We search 9 point defects in crystals that contain selenium for one with a change in volume per atom of 0.8 % (to within 0.1 %), calculating candidates one by one with PBE in the unnamed plane-wave code.

For each candidate, the distance to the site's neighbours is already known from earlier calculations:

| candidate | crystal structure | defect | mean distance to neighbours (Å) |
|---|---|---|---|
| ZnCd3Te2Se2 | P3m1 | Cu-doped, cell of 32 atoms | 2.5627 |
| Cd2TeSe | R3m | I-doped, −1.2% biaxial strain in the (0001) plane, cell of 28 atoms | 3.0586 |
| PtSnSe2S2 | Imm2 | 6.25% Cl | 2.6665 |
| BeCdTeSe | P3m1 | Br-doped, cell of 36 atoms | 2.8175 |
| ZnCd5SeS5 | P3m1 | In-doped, cell of 48 atoms | 2.5853 |
| InCuSe2 | I-42d | Sn-doped, cell of 32 atoms | 2.7590 |
| Cd2Hg3Te3Se2 | Cm | Sb-doped, cell of 30 atoms | 2.7791 |
| CdHg4TeSe4 | Imm2 | Zn-doped, cell of 30 atoms | 2.5174 |
| Cu2GeSe3 | Imm2 | Sb-doped, cell of 30 atoms | 2.7302 |

In earlier results for point defects in crystals that contain selenium, candidates with a larger distance to the site's neighbours were mostly those with a larger change in volume per atom. This informs which one we try next.

The first candidate is Sb-doped Cd2Hg3Te3Se2, with a change in volume per atom of 1.0 %.

To bring the value down, the search moves to a smaller distance to the site's neighbours and takes Sn-doped InCuSe2 (2.7590 Å), which gives 0.8 %.

This crystal fits the search, and no further candidates need to be checked.